This entry follows a search among 15 crystals that contain titanium for a maximum zone-centre phonon frequency without LO shift of 462.51 cm⁻¹, to within 20.00 cm⁻¹. Each candidate was calculated in turn with HISS in the unnamed code. Earlier calculations give the following values of mean nearest-neighbour distance for the candidates.

| candidate | structure | mean nearest-neighbour distance (Å) |
|---|---|---|
| Ti2In | P6_3/mmc | 2.7537 |
| Ti2SiGeO8 | I-4m2 | 1.7117 |
| TiSn | NiAs type | 2.7985 |
| TiO2 | P4_2/mnm | 1.9328 |
| TiS | NiAs type | 2.4503 |
| TiAlAg2 | P4/mmm | 2.7995 |
| TiSe2 | P4_2/mnm | 2.4689 |
| TiGe | NiAs type | 2.6040 |
| TiS2 | rutile | 2.3482 |
| TiS2 | P4_2/mnm | 2.3483 |
| TiAlCu2 | P4/mmm | 2.5911 |
| TiAlPt2 | P4/mmm | 2.6537 |
| TiMnIrGe | F-43m | 2.5731 |
| Ti3C2N | I4/mmm | 2.1182 |
| Ti3SbO2 | P-3m1 | 2.2446 |

For crystals that contain titanium, previous calculations suggest a simple rule: where the mean nearest-neighbour distance is larger, the maximum zone-centre phonon frequency without LO shift is mostly lower. The next candidate is picked accordingly.

The first candidate is TiS, whose maximum zone-centre phonon frequency without LO shift comes out at 355.80 cm⁻¹.

That is too low, so a crystal with a smaller mean nearest-neighbour distance comes next: TiS2 (rutile), with a mean nearest-neighbour distance of 2.3482 Å. It gives 428.01 cm⁻¹.

The value falls short, which points to a crystal with a smaller mean nearest-neighbour distance. Next is Ti3SbO2 (2.2446 Å), giving 476.23 cm⁻¹.

With 476.23 cm⁻¹, Ti3SbO2 lies within tolerance, so the search ends after three runs.